## Selecting among point defects in crystals that contain aluminium by substitution energy

This memo describes a search among 9 point defects in crystals that contain aluminium for a crystal whose substitution energy is 0.75 eV, within 0.10 eV. Each candidate is calculated in turn with rVV10 in the unnamed plane-wave code. For each candidate, the distance to the site's neighbours has been calculated before. These values are collected in the table below.

```
candidate    crystal structure                      defect  mean distance to neighbours (Å)
Al3Ga5Se4S4               P3m1  Sb-doped, cell of 48 atoms                             2.62
AlB5N6                      Cm  Se-doped, cell of 36 atoms                             2.00
LiAlO2                P4_12_12  Zn-doped, cell of 32 atoms                             2.14
Al2GaTe3                  C2/m  Cd-doped, cell of 36 atoms                             2.85
Al4Se3S                   P3m1  Ge-doped, cell of 32 atoms                             2.57
AlBP2                     C2/m   S-doped, cell of 48 atoms                             2.32
AlB6N7                      R3   C-doped, cell of 56 atoms                             1.49
AlGa7Se5S3                P3m1  Ge-doped, cell of 48 atoms                             2.53
Al2SbP                   P-4m2  Si-doped, cell of 32 atoms                             2.44
```

Earlier results for point defects in crystals that contain aluminium show that those with a larger distance to the site's neighbours mostly have a lower substitution energy. This guides the choice of candidates.

1. The first candidate is Zn-doped LiAlO2, and its substitution energy comes out at 4.07 eV.
2. The result is above the target. We therefore move to a crystal with a larger distance to the site's neighbours, namely Cd-doped Al2GaTe3 (2.85 Å), which gives 0.74 eV.

The result lies within the tolerance, which makes this the crystal the search set out to find.